Adjusting the share of Zr replaced by Pd to reach a target density in ZrCu (CsCl type)

The task was to determine the share of Zr replaced by Pd that brings the density of ZrCu (CsCl type) to 10.42 g/cm³ within 0.10 g/cm³. I used PET-OMat-S in UPET 0.3.1 for this. Runs are possible only at the following settings: 0, 25, 50, 75 and 100 %.

The first run, at 25 %, gave 8.03 g/cm³.

This value is too low. As one run does not show which way to go, I tried 0 % next, which gave 7.39 g/cm³.

That moved away from the target, so I turned to 50 %, on the other side, which gave 8.73 g/cm³.

The value moved toward the target without reaching it. Continuing in the same direction, the run at 100 % gave 10.36 g/cm³.

As this is within the tolerance, no further runs were needed. The search took four runs in total.